This experiment determines, with PBEsol in Quantum ESPRESSO, the pressure at which Cu2O (Pn-3m) has a band gap within 0.01 eV of 0.64 eV. The protocol allows calculations at 0, 3, 6 and 9 GPa and at no intermediate or further settings.

An initial run at 6 GPa returns 0.69 eV.

This is too high. As the direction is not yet known, a second run is made at 3 GPa, giving 0.65 eV. This is within the tolerance, and the search ends.